A crystal with an ionisation energy of 6.7 eV, within 0.3 eV, is sought among 14 films that contain oxygen. One candidate at a time is calculated with HSE06 in the unnamed plane-wave code. Earlier calculations provide the mean nearest-neighbour distance for every candidate. The following table collects these values.

| candidate | crystal structure | film | mean nearest-neighbour distance (Å) |
|---|---|---|---|
| ScVO4(001) | I4_1/a | 5.3 Å | 1.7591 |
| CuScO2(11-20) | R-3m | 4.8 Å | 1.8752 |
| Sr2ScBiO6(11-20) | R-3 | 8.7 Å | 2.0961 |
| Ba2ZrO4(100) | I4/mmm | 10.4 Å | 2.2290 |
| AlCuO2(10-10) | P6_3/mmc | 9.9 Å | 1.8514 |
| Li2O(311) | antifluorite | 18.0 Å | 1.9006 |
| Ba4P2O(110) | Cmce | 9.7 Å | 2.7825 |
| Sc6TeO12(11-20) | R-3 | 9.2 Å | 1.9585 |
| SrCa4O5(010) | C2/m | 3.4 Å | 2.1558 |
| CaSnO3(10-11) | R-3 | 4.5 Å | 2.1050 |
| ScTaO4(110) | P2/c | 3.7 Å | 1.9371 |
| Sr3SiO(100) | Pnma | 7.1 Å | 2.5909 |
| MgGeO3(10-11) | R-3 | 8.2 Å | 1.8435 |
| SiO2(110) | rutile | 8.9 Å | 1.7251 |

Earlier results are available for films that contain oxygen. They show that the ionisation energy mostly falls as the mean nearest-neighbour distance rises, so a larger mean nearest-neighbour distance points to a lower ionisation energy. This guides the selection.

Candidate 1 is AlCuO2(10-10). Its ionisation energy is 5.5 eV. Too low a result calls for a smaller mean nearest-neighbour distance. The candidate SiO2(110), at 1.7251 Å, gives 9.0 eV. Drawing a straight line through the last two results gives a mean nearest-neighbour distance near 1.8081 Å. MgGeO3(10-11), with a mean nearest-neighbour distance of 1.8435 Å, is the nearest candidate left and yields 7.0 eV. This crystal meets the target within the tolerance. The search is complete.